# Adjusting biaxial strain in the (001) plane to reach a chosen minimum direct gap in SiO2 (C222_1)

Question: at which biaxial strain in the (001) plane does the minimum direct gap of SiO2 (C222_1) reach 7.377 eV, within 0.010 eV? Calculations with HSE06@PBE in GPAW are used to find out. Before these calculations, all structures had been relaxed using PBE. Runs can be done only at -2.4, -1.2, 0, +1.2 and +2.4 %.

At 0 % the result is 7.356 eV. Since the value is too low and the trend is unknown, a test run follows at +2.4 %: 7.242 eV. The result moved the wrong way. At -2.4 %, on the other side, it is 7.460 eV. Since the target falls between -2.4 % and 0 %, the next run is at -1.2 %, between them: 7.407 eV. Between -1.2 % and 0 % the result passes 7.377 eV, yet both miss the tolerance. There is no setting in between. Best available: 0 %, giving 7.356 eV. By a straight line between the two, the target would be reached at roughly -0.5 %.